I was looking for one among 8 crystals of space group P4mm that contain oxygen with a minimum direct gap of 2.632 eV, to within 0.050 eV. Each candidate was calculated in turn in VASP 6.6.1 using revTPSS.

For each candidate, the formation energy from earlier calculations is shown in the table.

```
candidate	formation energy (eV/atom)
WTeO6	-1.36
ZrTiPb2O6	-2.41
ZrTiSn2O6	-2.39
K2TaNbO6	-2.57
WMoO6	-1.89
HfPbO3	-2.60
PbZrO3	-2.50
WSO6	-1.15
```

For crystals of space group P4mm that contain oxygen, a higher formation energy had mostly gone with a smaller minimum direct gap in earlier results. I chose candidates with that in mind. First I calculated WSO6. Its minimum direct gap was 1.425 eV. The result fell short, so the next pick was WMoO6, which has a lower formation energy (−1.89 eV/atom). That gave 0.178 eV. The step to WMoO6 led away from the target, against expectation, so the formation energy did not tell the whole story. The search continued. Since the value was too low, I went for HfPbO3, with a lower formation energy of −2.60 eV/atom. It came out at 2.633 eV. After three runs, HfPbO3 gave 2.633 eV, which was within tolerance.